### Finding a crystal with a target maximum zone-centre phonon frequency without LO shift among crystals of space group R-3m

The aim is to find, among 15 crystals of space group R-3m, one with a maximum zone-centre phonon frequency without LO shift of 240.51 cm⁻¹ to within 20.00 cm⁻¹. Each candidate is calculated in turn with LDA in SIESTA 5.4.2. Earlier calculations already provide the volume per atom for every candidate, listed here.

| candidate | volume per atom (Å³) |
|---|---|
| Bi2S3 | 24.416 |
| Bi2Te2S | 30.250 |
| AgAuO2 | 14.638 |
| Sb2S3 | 22.969 |
| Sb2TeSe2 | 27.303 |
| InPbTe | 36.216 |
| Ge2SeS | 20.418 |
| Ga3Pb2S2 | 21.527 |
| Sc2Te2Se | 25.291 |
| CuPdO2 | 10.591 |
| MgPbSe2 | 24.121 |
| GaCuO2 | 10.618 |
| KScO2 | 12.959 |
| Al2GeTe4 | 26.540 |
| Al4NiRhMo2 | 13.386 |

For crystals of space group R-3m, earlier results link a larger volume per atom to a lower maximum zone-centre phonon frequency without LO shift in most cases. Candidates are picked with this in mind.

Starting with AgAuO2, we obtain 542.89 cm⁻¹. To bring the value down, the next candidate has a larger volume per atom. This is Sb2TeSe2 at 27.303 Å³, giving 195.84 cm⁻¹. Linear estimate from the last two results: a volume per atom of about 25.673 Å³. The nearest remaining candidate, Sc2Te2Se at 25.291 Å³, gives 250.50 cm⁻¹. With this, the crystal that was looked for is found.